We searched for the biaxial strain in the (110) plane that brought the in-plane stress of Nb3Ge (Pm-3n) to -4.58 GPa, within 0.60 GPa, using PET-OMat-S calculations in UPET 0.3.1. The available settings were -2, -1, +1 and +2 %, and no runs were made at other values.

A first run was made at +2 %. It gave 4.30 GPa. So far the value had been too high. It is established that more stretching needs more tensile stress, so +1 % was chosen for the next run, and it gave 2.29 GPa. From the last two runs, a linear estimate placed the target near -2.4 %. We used the closest available setting, -2 %, and obtained -5.71 GPa. Since the target fell between the values at -2 % and +1 %, we chose -1 %, which lies between them, and obtained -2.64 GPa. No setting met the requirement. The neighbouring settings -2 % and -1 % gave results on either side of -4.58 GPa, and both were outside the tolerance. -2 % came closest, at -5.71 GPa, and linear interpolation placed the target at roughly -1.6 %.

For reference, the runs described above are given below in the order in which they were performed.

| strain (%) | in-plane stress (GPa) |
|---|---|
| 2 | 4.30 |
| 1 | 2.29 |
| -2 | -5.71 |
| -1 | -2.64 |